The aim was to find the pressure at which PbSe (rock salt) attained a mean nearest-neighbour distance of 3.030 Å within 0.004 Å. Calculations were performed with PET-OMAD-S in UPET. Only the settings 0, 1, 2 and 4 GPa were available for the calculations.

The search began at 0 GPa, which gave 3.052 Å.

The next step followed from the fact that pressure usually brings the atoms closer together. Given that the value so far was too high, 2 GPa was evaluated and produced 3.013 Å.

A straight line through the last two runs reached the target at about 1.1 GPa. The nearest available setting, 1 GPa, gave 3.032 Å.

The target of 3.030 Å was thus met within the tolerance, and no further runs were made.